Screening crystals that contain lutetium for a target effective hole mass

Of 14 crystals that contain lutetium, which reaches an effective hole mass of 2.540 mₑ (tolerance 0.080 mₑ)? Each candidate is calculated in turn with PBE in CP2K. Candidates and their band gap from prior calculations:

```
candidate   structure  band gap (eV)
LuYIn2O6        I-42m          1.829
LuGaAg2O4         P-1          1.035
Lu2Si3N4O3    P-42_1m          2.680
Rb2LaLuS4        C2/m          2.292
LuYS3             R32          2.441
LuSc2AlO6          R3          4.438
LaLuY2O6         P3m1          3.956
Lu2ScAlO6      P4/mmm          2.662
LuYSc2O6       P4/mmm          2.472
LuTaO4             Pc          3.658
LuScAlBiO6         R3          2.490
LuScO3           P3m1          3.528
LuAl3O6            R3          4.891
La2LuAlO6          R3          4.053
```

The choice of candidate relies on earlier results for crystals that contain lutetium, in which a larger band gap mostly came with a larger effective hole mass. First run on Lu2Si3N4O3: 1.561 mₑ. Being below the target, this result points to a crystal with a larger band gap. LuTaO4, whose band gap is 3.658 eV, gives 2.577 mₑ. This crystal meets the target within tolerance, found after two runs. End of search.